There are 11 candidates, all films that contain selenium. The goal is an electron affinity of 1.817 eV, with a tolerance of 0.050 eV. Calculations use SCAN in VASP, one crystal at a time. All crystal structures come from an earlier relaxation with r2SCAN. Known values of the band gap, from earlier calculations, are as follows:

<table>
<tr><th>candidate</th><th>crystal structure</th><th>film</th><th>band gap (eV)</th></tr>
<tr><td>ZrSiSe(100)</td><td>P4/nmm</td><td>7.2 Å</td><td>0.211</td></tr>
<tr><td>TlCuSe2(110)</td><td>I-42d</td><td>8.3 Å</td><td>0.251</td></tr>
<tr><td>ZrSeS(110)</td><td>Imma</td><td>10.7 Å</td><td>0.866</td></tr>
<tr><td>HgSe(11-20)</td><td>wurtzite</td><td>8.9 Å</td><td>0.972</td></tr>
<tr><td>Cs2SeBr6(111)</td><td>Fm-3m</td><td>18.5 Å</td><td>2.191</td></tr>
<tr><td>BaSe(110)</td><td>rock salt</td><td>9.3 Å</td><td>2.311</td></tr>
<tr><td>PbSe(001)</td><td>rock salt</td><td>15.4 Å</td><td>0.931</td></tr>
<tr><td>Cd2HgTe2Se(11-20)</td><td>P3m1</td><td>4.5 Å</td><td>1.760</td></tr>
<tr><td>Ag4TeSe(010)</td><td>Pc</td><td>8.7 Å</td><td>0.729</td></tr>
<tr><td>InAgSe2(110)</td><td>I-42d</td><td>8.6 Å</td><td>1.381</td></tr>
<tr><td>Al2Se3(010)</td><td>Cc</td><td>6.7 Å</td><td>2.538</td></tr>
</table>

Among films that contain selenium, a larger band gap mostly goes with a smaller electron affinity. Earlier results show this. The choice of candidate follows it. First up: HgSe(11-20), with a calculated electron affinity of 4.653 eV. Too high. BaSe(110), with a larger band gap of 2.311 eV, comes next. It yields 1.783 eV. This is the crystal sought. The search ends after two runs.